## Finding the biaxial strain in the (010) plane at which Si3SnO8 (Immm) reaches the wanted in-plane stress

At what biaxial strain in the (010) plane does the in-plane stress of Si3SnO8 (Immm) come to 16.22 GPa, within 2.00 GPa? The runs below, done with PBE in the unnamed code, answer this. Keep in mind that we can run it at -3, -1.5, +1.5 and +3 %, and at no other setting.

At -3 %, the first calculation gave -20.91 GPa. The value so far is too low. Since more stretching needs more tensile stress, the next setting belongs on the side that corrects this, so I tried -1.5 %, which gives -9.75 GPa.

A straight line through the last two runs reaches the target at about +2.0 %. The nearest setting available is +1.5 %, which gave 8.35 GPa. Going by a straight line through the last two points, the target should be reached near +2.8 %. The nearest available setting, +3 %, gave 15.57 GPa. With 15.57 GPa at +3 %, the target is met. In all, this took four runs.